## Setting the volume per atom of Ca4SbBr2N (I-4m2) through the pressure

At which pressure does the volume per atom of Ca4SbBr2N (I-4m2) reach 24.0 Å³, within 0.1 Å³? We answer this with PET-OMAD-S calculations in UPET. Runs are possible only at 0, 1, 2, 3 and 4 GPa.

First run: 0 GPa, giving 25.7 Å³. The last result is too high, and pressure lowers the volume per atom. The next setting is 1 GPa. It yields 25.1 Å³. A straight line through the last two runs reaches the target at about 2.8 GPa. The nearest available setting is 3 GPa. It gives 24.1 Å³. This lies within the tolerance. The search stops here, after three runs.